The search concerns Co8Si3Ge5 (R3): which pressure gives a density of 8.768 g/cm³, within 0.020 g/cm³? It is carried out with PET-MAD-S 1.6 in UPET 0.3.1. Calculations are possible at 0, 3, 6 and 9 GPa and at no other setting.

A first run at 6 GPa gives 8.659 g/cm³. The value so far is too low. Since pressure raises the density, 9 GPa was run next. It gave 8.778 g/cm³. This result lies within the tolerance, so no further runs are needed. Total: two runs.